Tuning the volume per atom of Ge (P6_3/mmc) by biaxial strain in the (0001) plane

My aim in this section is to find the biaxial strain in the (0001) plane at which Ge (P6_3/mmc) attains a volume per atom of 23.44 Å³, to within 0.10 Å³. The calculations were done with PBEsol, using VASP 6.6.1. Calculations are available only at the following settings: 0, +1.2, +2.4 and +3.6 %.

At 0 %, the starting point, the result is 22.77 Å³. The value so far is too low. Since stretching a crystal usually gives it more volume, I move to +1.2 %, which gives 23.23 Å³. The last step went in the right direction but not far enough, so I moved further, to +2.4 %. This gives 23.72 Å³. Since the results for +1.2 % and +2.4 % enclose the target of 23.44 Å³ and no setting lies between these two, the search cannot go further, although neither result is within the tolerance. A linear estimate puts the target at about +1.7 %. The best available setting is +1.2 %, with 23.23 Å³.